## Searching crystals that contain indium for a given formation energy

A crystal is sought among 14 crystals that contain indium whose formation energy lies within 0.0500 eV/atom of -0.8340 eV/atom. The candidates are calculated in turn with SevenNet-0, run in SevenNet.

The table below gives the volume per atom of every candidate, taken from earlier calculations.

| candidate | volume per atom (Å³) |
|---|---|
| In2SbP (P4/mmm) | 24.961 |
| GaIn2SbAs2 (Imm2) | 29.696 |
| LaGaIn (P-6m2) | 26.921 |
| In4CuAg (I422) | 21.987 |
| Al5In3N8 (Pm) | 12.553 |
| In2TeSe (P4/mmm) | 28.794 |
| AlIn2P3 (P3m1) | 24.442 |
| MgIn2N2F2 (F-43m) | 14.999 |
| Al2In3BAs6 (Cm) | 24.428 |
| ScInO3 (R-3) | 12.645 |
| ScGa2InS6 (R3) | 20.344 |
| ScAl2InN4 (P-42m) | 12.858 |
| Sc3AlInN5 (R3m) | 11.104 |
| In2Sn (antifluorite) | 31.903 |

Among crystals that contain indium, earlier results show a common trend: the larger the volume per atom, the higher the formation energy, in most cases. This trend directs the search. For AlIn2P3, chosen first, the result is -0.3369 eV/atom. This is too high, so a crystal with a smaller volume per atom is taken next: In4CuAg, with 21.987 Å³. It gives -0.0118 eV/atom. Against the rule of thumb, In4CuAg lies further from the target than the previous candidate. Factors other than the volume per atom also play a part. The search continues. Since the value exceeds the target, we turn to a crystal with a smaller volume per atom, ScAl2InN4 (12.858 Å³). Its result is -1.0570 eV/atom. A linear estimate places the target near a volume per atom of 14.806 Å³. The next candidate is MgIn2N2F2 (14.999 Å³), the closest of those remaining, with a result of -0.9085 eV/atom. This is too low, so a crystal with a larger volume per atom is taken next: ScGa2InS6, with 20.344 Å³. It gives -0.8222 eV/atom. The search ends here after five runs: this crystal meets the target.